This section looks among 16 films with (11-20) faces for one whose ionisation energy lies within 0.10 eV of 6.22 eV. Each candidate was calculated in turn with PBE in VASP.

Earlier calculations give the band gap for every candidate, as shown below.

| candidate | crystal structure | film | band gap (eV) |
|---|---|---|---|
| MgSiO3(11-20) | R3c | 4.9 Å | 3.21 |
| SrCaCu2Sb2(11-20) | P-3m1 | 9.0 Å | 0.39 |
| Ga2AsN(11-20) | P3m1 | 7.3 Å | 0.55 |
| SnGeSiC(11-20) | P3m1 | 7.5 Å | 0.16 |
| NaBiSeS(11-20) | R3m | 8.3 Å | 1.75 |
| Hg2TeSe(11-20) | R3m | 6.9 Å | 0.66 |
| Cd3TeSe2(11-20) | P3m1 | 9.0 Å | 1.29 |
| AlGaIn2Sb4(11-20) | R3m | 6.8 Å | 0.23 |
| AlGaSbAs(11-20) | P3m1 | 8.5 Å | 1.13 |
| Al2InSb3(11-20) | P3m1 | 9.0 Å | 0.84 |
| Al2SbP(11-20) | R3m | 4.1 Å | 1.87 |
| LiGaS2(11-20) | R3m | 3.6 Å | 3.22 |
| Y2ScAlN4(11-20) | R3m | 8.2 Å | 0.66 |
| ZnGeO3(11-20) | R-3 | 5.0 Å | 1.91 |
| LiGaSe2(11-20) | R3m | 4.1 Å | 2.58 |
| ZnCdSe2(11-20) | R3m | 4.2 Å | 2.09 |

The choice was guided by earlier results for films with (11-20) faces, in which a larger band gap mostly came with a higher ionisation energy. A first calculation for Hg2TeSe(11-20) gave 5.15 eV. This is too low, so I turned to a crystal with a larger band gap: NaBiSeS(11-20), whose band gap is 1.75 eV. It gave 4.87 eV. NaBiSeS(11-20) did not follow the expected trend, and its result lies further from the target. Factors other than the band gap evidently play a part. As the result was below the target, the next candidate needed a larger band gap. MgSiO3(11-20), with 3.21 eV, gave 6.26 eV. Its value matches the target of 6.22 eV within the tolerance, so this is the crystal I was looking for.